### Si9Ge5 (R3m): mean nearest-neighbour distance controlled by biaxial strain in the (10-10) plane

We sought the biaxial strain in the (10-10) plane at which the mean nearest-neighbour distance of Si9Ge5 (R3m) reaches 2.3644 Å within 0.0030 Å, using MACE-MPA-0 calculations in MACE 0.3.16. Calculations are available only at the following settings: -3, -1.5, 0, +1.5 and +3 %.

The first setting, 0 %, gives a value of 2.3850 Å. It is known that stretching a crystal usually moves its atoms apart. As the value so far was too high, the search moved to −3 %, where the result was 2.3487 Å. From a linear estimate based on the last two runs, the target should be reached near −1.7 %. The run at −1.5 %, the nearest available setting, gives 2.3657 Å. The result is within the tolerance, so no further runs were required.